Which of 12 crystals that contain cerium comes to an elastic constant C11 of 369.5 GPa, within 8.0 GPa, is found by calculating the candidates one after another with PBEsol in VASP 6.6.1. For each of the candidates, the volume per atom is known from previous calculations:

| candidate | structure | volume per atom (Å³) |
|---|---|---|
| CeO | rock salt | 14.84 |
| CeS | rock salt | 21.94 |
| CeRh3B | Pm-3m | 14.58 |
| Ce2ZrS6 | P-3m1 | 21.47 |
| Ce3InO | Pm-3m | 22.28 |
| Ce2SnO6 | P-3m1 | 12.47 |
| CeIrAs | P6_3/mmc | 19.73 |
| CeO2 | fluorite | 13.11 |
| CePdSn | half-Heusler | 24.21 |
| NaCeTi2O6 | Fm-3m | 11.37 |
| Ce2TiO6 | P-3m1 | 11.78 |
| LaCeO3 | P3m1 | 15.43 |

For crystals that contain cerium, earlier results suggest a useful rule: where the volume per atom is larger, the elastic constant C11 is mostly lower. This helps decide which candidate to try.

First in line is CeO2, with a result of 358.1 GPa.

Too low, so we move to a smaller volume per atom. The choice is Ce2SnO6, whose volume per atom is 12.47 Å³, and its result is 285.1 GPa.

Against expectation, the result for Ce2SnO6 is further from the target than before. The volume per atom is only part of the story, and the search proceeds. Since the value falls short, the search moves to NaCeTi2O6, whose volume per atom of 11.37 Å³ is smaller. It gives 370.5 GPa.

This result is within the tolerance, and so this crystal is the answer to the search.